Calculations with r2SCAN in the unnamed plane-wave code are used to locate the share of Si replaced by Ge at which the volume per atom of PtSi2 (fluorite) equals 18.142 Å³ to within 0.100 Å³. Runs are available only at 0, 37.5, 62.5, 75 and 100 %.

The search starts at 37.5 %, where the value is 16.781 Å³. Since the result lies below the target and the direction of change is not yet known, a second run follows at 0 %: 15.957 Å³. A straight line through the last two runs reaches the target at about 99 %. The nearest available setting, 100 %, gives 18.145 Å³. This meets the target of 18.142 Å³ within the allowed deviation. No further runs are needed.

All runs are collected in the following table, in the order of calculation.

| share replaced (%) | volume per atom (Å³) |
|---|---|
| 37.5 | 16.781 |
| 0 | 15.957 |
| 100 | 18.145 |